To find the biaxial strain in the (001) plane that brings the in-plane stress of Hg4Se3S (P-43m) to 0.455 GPa within 0.090 GPa, a series of PBEsol calculations was run in VASP. Calculations are, however, available only at -2.4, -1.2, +1.2 and +2.4 %, so the answer must be drawn from these settings alone.

A first calculation at −2.4 % produces −0.981 GPa.

Because more stretching needs more tensile stress, a value that is too low indicates which side of the range to explore. The next run, at −1.2 %, yields −0.472 GPa.

A linear estimate from the last two points places the target near +1.0 %, so the next run is at +1.2 %, the closest setting available. It gives 0.439 GPa.

This falls within the tolerance, and the search concludes after three runs.